# Which pressure yields the wanted lattice parameter b in TiWO5 (Pmn2_1)

At what pressure does the lattice parameter b of TiWO5 (Pmn2_1) reach 3.7679 Å, within 0.0060 Å? Calculations with r2SCAN in the unnamed code answer this. The available settings are 0, 5, 10 and 15 GPa. No others can be computed.

Start at 0 GPa. This gives 3.8949 Å.
The value so far is too high. Since pressure usually shortens the lattice parameters, the next setting is 5 GPa. It gives 3.8383 Å.
A linear estimate from the last two points gives about 11.2 GPa. We run the closest available setting, 10 GPa, and get 3.8005 Å.
A straight line through the last two runs reaches the target near 14.3 GPa. The nearest available setting is 15 GPa, which gives 3.7717 Å.
This is within the tolerance. The search ends.